**Selecting from crystals of space group C2/m that contain oxygen by mean nearest-neighbour distance**

This section searches 12 crystals of space group C2/m that contain oxygen for a mean nearest-neighbour distance of 1.803 Å, with a tolerance of 0.020 Å. We compute the mean nearest-neighbour distance of one candidate after another with r2SCAN in the unnamed plane-wave code.

Before any calculation, we have the mean atomic mass of every candidate, as follows.

| candidate | mean atomic mass (u) |
|---|---|
| Cd2Ag3BiO6 | 71.1 |
| ScAl2Cu3O6 | 32.1 |
| Cs2InCuO2 | 79.4 |
| GaInAu2O4 | 80.3 |
| SrCa4O5 | 32.8 |
| HfSnPb2O6 | 80.8 |
| LaInCu2O4 | 55.6 |
| Li2V2MnFeO8 | 25.3 |
| In3Cu5O4 | 60.5 |
| SiGeO4 | 27.5 |
| KCrO2 | 30.8 |
| HfTiO4 | 48.4 |

Earlier results for crystals of space group C2/m that contain oxygen show that those with a higher mean atomic mass mostly have a larger mean nearest-neighbour distance. This guides the choice of candidates.

The search starts with LaInCu2O4. Its mean nearest-neighbour distance is 1.926 Å.

The value lies above the target. We therefore choose SrCa4O5, with a lower mean atomic mass of 32.8 u, and obtain 2.378 Å.

Contrary to the rule of thumb, SrCa4O5 takes us further from the target. The mean atomic mass alone does not decide the outcome, and the search goes on. We are above the target and move to Li2V2MnFeO8, whose mean atomic mass of 25.3 u is lower. This gives 1.791 Å.

The crystal therefore satisfies the condition, and the search stops here.